We look for a crystal among 13 crystals that contain barium whose bulk modulus is 29.03 GPa, within 4.00 GPa. The bulk modulus is calculated with PBEsol, using Quantum ESPRESSO 7.5, for one candidate after the other. From earlier calculations, the candidates have the following values of mean nearest-neighbour distance.

```
candidate	structure	mean nearest-neighbour distance (Å)
Ba3PbO	Pm-3m	2.940
BaSrTiO4	I4mm	2.152
Ba2ZrPbO6	Fm-3m	2.263
BaPbSe2	P4/mmm	3.172
BaPb2S3	P-3m1	3.009
BaBr2	Pnma	3.243
BaAlGeH	P3m1	2.148
BaGaGeH	P3m1	2.142
BaLiH3	cubic perovskite	2.137
Ba2TeS	P4/mmm	3.340
Ba2TiSnO6	P4mm	2.132
Ba2MgSO6	Fm-3m	1.974
BaNaSrClO6	F-43m	1.967
```

In earlier results for crystals that contain barium, the mean nearest-neighbour distance and the bulk modulus mostly move in opposite directions, so a larger mean nearest-neighbour distance points to a lower bulk modulus. This guides the choice.

1. The first candidate is Ba3PbO, with a bulk modulus of 40.05 GPa.
2. The value lies above the target. We therefore choose a crystal with a larger mean nearest-neighbour distance, namely BaPb2S3 (3.009 Å), which gives 55.14 GPa.
3. The result for BaPb2S3 moved away from the target, against the rule of thumb. So the mean nearest-neighbour distance is not all that counts. The search goes on. Since the result is above the target, we look for a larger mean nearest-neighbour distance. BaBr2, at 3.243 Å, gives 28.16 GPa.

This result meets the tolerance, so this crystal is the one we wanted.